Finding the biaxial strain in the (001) plane that gives CrMoN2 (Pmm2) the wanted mean nearest-neighbour distance

The question is simple to state: what biaxial strain in the (001) plane gives CrMoN2 (Pmm2) a mean nearest-neighbour distance of 2.0697 Å, to within 0.0009 Å? Calculations with PBEsol in Quantum ESPRESSO provide the answer. The settings at which I am able to carry out runs are -1.5, -1, -0.5 and 0 %.

I begin at 0 %, which gives 2.0745 Å. My result is too high at this point. Since stretching a crystal usually moves its atoms apart, the next setting should be -0.5 %. It gives 2.0699 Å. That meets the tolerance, and the search is complete.